### Selection of a crystal by bulk modulus from crystals of space group I-4 that contain selenium

Target: a bulk modulus of 46.9 GPa, within 2.0 GPa. Candidates: 9 crystals of space group I-4 that contain selenium. Method: r2SCAN in GPAW, one candidate per run.

Each candidate has a mean nearest-neighbour distance from earlier calculations. These are listed below.

\begin{tabular}{lr}
\hline
candidate & mean nearest-neighbour distance (Å) \\
\hline
NaAl2AgSe4 & 2.48 \\
Ga4SiGeSe2 & 2.44 \\
NaGa2AgSe4 & 2.50 \\
In2CdSe4 & 2.61 \\
Ga4Ge2SeS & 2.44 \\
Al4SeC2S & 2.08 \\
AlCdCuHgSe4 & 2.48 \\
In4SeC2S & 2.30 \\
AlCuHg2Se4 & 2.48 \\
\hline
\end{tabular}

The search is guided by earlier results for crystals of space group I-4 that contain selenium, in which a larger mean nearest-neighbour distance mostly came with a lower bulk modulus.

First, In2CdSe4 is calculated. Result: 30.5 GPa. The result falls short of the target. Next comes NaGa2AgSe4, whose mean nearest-neighbour distance is smaller at 2.50 Å. Result: 45.4 GPa. With this result inside the tolerance, the crystal is identified and the search is complete after two runs.